The task: find the thickness of a film with (0001) faces that gives AlGaO3 (R-3) an electron affinity of 2.846 eV, within 0.010 eV. We use PBEsol in Quantum ESPRESSO. The available runs use 4.4, 8.8, 13.3 and 17.7 Å, and nothing lies in between.

At 8.8 Å, the first calculation yields 2.938 eV.

The result lies above the target, and one run leaves the direction open. We therefore calculate at 4.4 Å and find 3.088 eV.

Since the value moves away from the target, the search continues on the other side at 13.3 Å and finds 2.877 eV.

The direction is right, the step too small. At 17.7 Å, further along, we obtain 2.849 eV.

The result falls within the tolerance, which completes the search.